## Which thickness of a film with (111) faces gives the wanted mean nearest-neighbour distance for Te (Pm-3m)

The task is to find the thickness of a film with (111) faces at which the mean nearest-neighbour distance of Te (Pm-3m) reaches 3.0688 Å, within 0.0100 Å. Calculations with MACE-MPA-0 in MACE answer it. Only 3.6, 7.3, 10.9 and 14.5 Å can be used. Other settings are not available for runs.

A first calculation at 10.9 Å gives 3.0952 Å. The value is above the target. One run does not show which way to go. So a second run is made at 3.6 Å, giving 2.8392 Å.

The target falls between the values at 3.6 Å and 10.9 Å. The next run goes in between, at 7.3 Å. The result is 3.0649 Å. This is within the tolerance. The search ends.

This table repeats each run described above. The rows keep the original order.

```
thickness (Å)	mean nearest-neighbour distance (Å)
10.9	3.0952
3.6	2.8392
7.3	3.0649
```